The aim is to find, among 10 sheets that contain sulfur, one with an electron affinity of 5.60 eV within 0.06 eV. Candidates are calculated one at a time with PBE+D3 in CP2K.

Earlier calculations give the mean nearest-neighbour distance of each candidate, listed below.

```
candidate,form,mean nearest-neighbour distance (Å)
Sb2S3,3 layers,2.724
BiSbS3,single layer,2.728
SnS2,5 layers,2.611
Bi2Se2S,single layer,2.899
Bi2S3,single layer,2.805
Bi2S2O,single layer,2.528
SnSeS,single layer,2.667
Al2SeS,single layer,2.392
In2SeS,2 layers,2.611
InBi2SbS6,single layer,2.587
```

For sheets that contain sulfur, previous results indicate that the electron affinity is mostly larger where the mean nearest-neighbour distance is larger. Candidates are chosen accordingly. The calculation for Sb2S3, the first candidate, gives an electron affinity of 5.26 eV. The result falls short of the target, so the search turns to a larger mean nearest-neighbour distance. With Bi2S3, whose mean nearest-neighbour distance is 2.805 Å, the value is 5.58 eV. This crystal fulfils the requirement. No further candidates are examined.